The question addressed here is which of 13 films that contain iron reaches a net spin moment per atom of 1.90 μB, with a tolerance of 0.08 μB. It is answered by calculating the net spin moment per atom with LDA in SIESTA, candidate by candidate. The crystal structures had been relaxed with PBEsol before these calculations were performed.

The following table lists the density of states near the Fermi level of the candidates, taken from previous calculations.

```
candidate         crystal structure                     film  DOS within 0.2 eV of the Fermi level (states/eV per atom)
Fe2CoNi(110)                   Pmmm                    4.0 Å                                                       1.04
MnFeNi2(110)                   Pmmm                    4.0 Å                                                       1.00
FeCoB(110)                     Fmmm                    3.5 Å                                                       0.91
FePd(11-20)                    R-3m                    9.3 Å                                                       0.88
MnFe2Ni3B6(010)                   –   9 Å, Mn at the surface                                                       0.45
FeNi(10-10)                    R-3m                    5.7 Å                                                       1.16
FeCoNi(100)                    I4mm                    3.7 Å                                                       1.32
FeNi3(311)               Cu3Au type                    6.3 Å                                                       1.09
Fe2Pd3Te5(11-20)                  –  10 Å, Fe at the surface                                                       0.82
Fe3TeSe2(10-10)                   –  10 Å, Te at the surface                                                       1.22
Fe2Co(100)                     Fmmm                    4.2 Å                                                       1.53
MnFe3NiPt(110)                 P4mm                    3.6 Å                                                       1.22
FeCo2Ni(110)                 P4/mmm                    6.9 Å                                                       1.32
```

Earlier results for films that contain iron show that those with a higher density of states near the Fermi level mostly have a larger net spin moment per atom. This trend guides the choice of the next candidate.

For the first candidate, FePd(11-20), the calculation yields 1.61 μB. With the value too low, MnFeNi2(110) is chosen next for its higher density of states near the Fermi level of 1.00 states/eV per atom. The calculation returns 1.92 μB. This crystal therefore meets the target of 1.90 μB within the tolerance and is the one sought.